The problem is to find the biaxial strain in its plane at which the mean nearest-neighbour distance of PtSeS (single layer) reaches 2.4730 Å, within 0.0010 Å. Calculations with rVV10 in Quantum ESPRESSO are used to answer it. Only the settings -0.8, 0, +0.8 and +1.6 % may be used for runs. Intermediate values are not accessible.

The first run, at 0 %, gives 2.4794 Å. Because stretching a crystal usually moves its atoms apart, a result that is too high tells us on which side of the current setting to look. The next run uses -0.8 % and yields 2.4730 Å. This agrees with the target within the tolerance, and the search concludes.